The aim here is to find the biaxial strain in the (001) plane at which GaIn3N4 (Pm) has a strain normal to the plane of -0.8 %, within 0.1 %. The strain normal to the plane was calculated with PBE in CP2K 2026.2. Runs could be performed only at -1.5, -0.75, +0.75 and +1.5 %.

The first run, at +1.5 %, gives -1.2 %. At this point the value is too low. It is known that a crystal that is stretched in a plane usually gets thinner across it. Following this, we chose -0.75 %, which gives 0.6 %.

A straight line through the last two runs reaches the target at about +1.00 %. The nearest available setting is +0.75 %, which gives -0.6 %. The search ends without a setting that satisfies the tolerance. Although the target of -0.8 % falls between the results at +0.75 % and +1.5 %, both miss it by more than the tolerance. The nearer result is that of +0.75 %, at -0.6 %, and interpolating linearly gives about +1.00 %.